Locating the biaxial strain in the (001) plane at which RhSi (P2_1/c) reaches a target mean nearest-neighbour distance

Using VASP 6.6.1 with PBE, we locate the biaxial strain in the (001) plane at which RhSi (P2_1/c) reaches a mean nearest-neighbour distance of 2.4159 Å to within 0.0009 Å. The available settings are limited to -2.25, -1.5, -0.75 and 0 %.

A first run at 0 % gives a value of 2.4207 Å. So far the result is too high. From physics, stretching a crystal usually moves its atoms apart. This points to -0.75 %, and the run gives 2.4158 Å.

This satisfies the tolerance, and the search concludes. We interpolate between the calculated points and find that exactly 2.4159 Å lies near -0.735 %.